Of 14 crystals of space group R3m, we looked for one with a minimum direct gap of 1.9 eV to within 0.1 eV, calculating the minimum direct gap with r2SCAN in VASP 6.6.1 for one candidate at a time. The table below lists the volume per atom of each candidate from earlier calculations.

| candidate | volume per atom (Å³) |
|---|---|
| Al7As3P4 | 21.47 |
| Ge2TeSe | 25.69 |
| Sc4GaN5 | 13.94 |
| BiP | 26.13 |
| Lu2O3 | 14.32 |
| Cs4CdAsP | 47.15 |
| SrSnO2 | 18.67 |
| Pb2TeSe | 41.79 |
| GeSnSeS | 24.70 |
| AlGaSbAs | 25.84 |
| MgZnS2 | 21.04 |
| NaNbO3 | 12.43 |
| MgZn3CdO5 | 12.66 |
| MgZn3CdSe5 | 24.61 |

We relied on a trend seen earlier for crystals of space group R3m, where those with a larger volume per atom mostly had a smaller minimum direct gap.

The first candidate was BiP, with a minimum direct gap of 0.5 eV. This was too low, so the next candidate had a smaller volume per atom: Sc4GaN5, at 13.94 Å³. It gave 2.8 eV. Following a straight line through the last two points to a volume per atom of about 18.71 Å³, we chose SrSnO2 (18.67 Å³). The result was 2.8 eV. The value exceeded the target, so we moved to a larger volume per atom and took AlGaSbAs (25.84 Å³), which gave 0.8 eV. A linear estimate from the last two results gave a volume per atom of about 21.90 Å³. The closest remaining candidate was Al7As3P4 (21.47 Å³), which gave 2.5 eV. The linear estimate pointed to a volume per atom of about 23.01 Å³. Among the remaining candidates, MgZn3CdSe5 was nearest with 24.61 Å³, and it gave 1.5 eV. The search ended without a match. Going by the results so far and the rule that guided the search, the wanted crystal should have had a volume per atom between 21.47 Å³ and 24.61 Å³, but none of the untried candidates fell in that range. The closest result was that of MgZn3CdSe5, at 1.5 eV.